At which pressure does GePbB2C (Ima2) attain a change in volume per atom of -12.91 % (tolerance 0.40 %)? This is addressed with PBEsol calculations performed in VASP. Calculations are available only at the following settings: 3, 6, 9 and 12 GPa.

Starting at 9 GPa, the calculation returns -10.56 %. This is above the target. A second run at 6 GPa establishes the direction and gives -7.66 %.

From a straight line through the last two runs, the target lies at about 11.4 GPa. The run at 12 GPa, the closest available setting, gives -13.06 %. With this result inside the tolerance, the search concludes after three runs.